## Search among sheets that contain tin for a wanted minimum direct gap

Calculations with r2SCAN (VASP 6.6.1) were run on one candidate after the other to find which of 11 sheets that contain tin has a minimum direct gap of 0.922 eV, with a tolerance of 0.040 eV.

Listed below is the mean nearest-neighbour distance for each candidate, as known from earlier calculations.

```
candidate,mean nearest-neighbour distance (Å)
GeSnBi4Se8,2.8256
HfSn2Se6,2.6938
ScSnSbTe4,3.0051
GeSnS4,2.4526
ZrHfSn2S8,2.5407
Sn3TeSe5,2.7370
SnBiSbS4,2.7719
SnBiSbSe4,2.8895
TiSn2S6,2.4931
Pt2SnTe6,2.7188
PtSnSe4,2.5539
```

Earlier results for sheets that contain tin show that those with a larger mean nearest-neighbour distance mostly have a smaller minimum direct gap. This trend guided the choice of candidates. The first candidate is GeSnBi4Se8, with a calculated minimum direct gap of 0.484 eV. Below target. Next is HfSn2Se6, chosen for its smaller mean nearest-neighbour distance (2.6938 Å), with the result 1.198 eV. A straight line through the last two results puts the target at a mean nearest-neighbour distance of about 2.7447 Å. Of the remaining candidates, Sn3TeSe5 comes nearest (2.7370 Å) and gives 0.406 eV. A linear estimate from the last two results places the target near a mean nearest-neighbour distance of 2.7089 Å, so Pt2SnTe6, at 2.7188 Å the closest among those left, is calculated next. It yields 0.900 eV. This matches 0.922 eV within the tolerance, and the search ends with this crystal.